Which of 9 crystals of space group Cm has a longitudinal speed of sound of 3.719 km/s, within 0.100 km/s? The longitudinal speed of sound is calculated for one candidate at a time, with PET-OMat-S in UPET 0.3.1. Earlier calculations provide the volume per atom of every candidate. The values are shown below.

| candidate | volume per atom (Å³) |
|---|---|
| AlGa5N6 | 11.56 |
| MgMnTeSe | 23.13 |
| ScGa5N6 | 12.23 |
| TaNb3As2P2 | 16.94 |
| Mg2Cd2TeSe3 | 30.00 |
| Sc2AlInN4 | 11.16 |
| Si2Ge2PbC | 20.60 |
| Ta3Si5Ge | 15.04 |
| K4Na2Al2As3P | 27.48 |

The choice was guided by earlier results for crystals of space group Cm, in which the longitudinal speed of sound is mostly lower where the volume per atom is larger.

1. The search begins with TaNb3As2P2, which gives 6.117 km/s.
2. Since the value is too high, a candidate with a larger volume per atom is chosen. K4Na2Al2As3P (27.48 Å³) gives 4.006 km/s.
3. The straight line through the two latest results indicates a volume per atom of about 28.91 Å³. Among those left, Mg2Cd2TeSe3, at 30.00 Å³, is nearest. It yields 3.738 km/s.

The target 3.719 km/s is thereby met, so this crystal was taken as the one looked for.